This entry seeks a crystal with a band gap of 1.993 eV, within 0.200 eV, among 8 crystals of three elements. Each candidate is calculated in turn with HSE06@PBE, using GPAW 26.7.0. Structural relaxation had been carried out earlier with r2SCAN. The following table gives the known mean atomic mass of every candidate.

```
candidate,mean atomic mass (u)
LiCdCl3 (cubic perovskite),45
LuAlO3 (P6_3/mmc),50
AlBiO3 (P6_3/mmc),57
Na2WO4 (spinel),42
Rb3NbO8 (I-42m),40
Ga2AsP (R3m),61
Cd2TeSe (Cm),108
CsTlBr3 (Fm-3m),115
```

Among crystals of three elements, a higher mean atomic mass has mostly gone with a smaller band gap in earlier results, and the choice is guided by this.

1. The first calculation, for Cd2TeSe, yields 1.164 eV.
2. The value lies below the target, so Ga2AsP, whose mean atomic mass of 61 u is lower, is calculated next, giving 1.781 eV.
3. From the last two results, a linear estimate suggests a mean atomic mass of about 45 u. The remaining candidate nearest to this is LiCdCl3 (45 u), giving 3.120 eV.
4. The straight line through the two most recent results meets the target at a mean atomic mass of about 58 u. Nearest of the rest is AlBiO3, at 57 u, with a result of 2.507 eV.

The search ended without a match. On the results so far and the rule that guided the search, the wanted crystal should have a mean atomic mass between 57 u and 61 u, but none of the untried candidates falls within that range. The closest result was that of Ga2AsP, at 1.781 eV.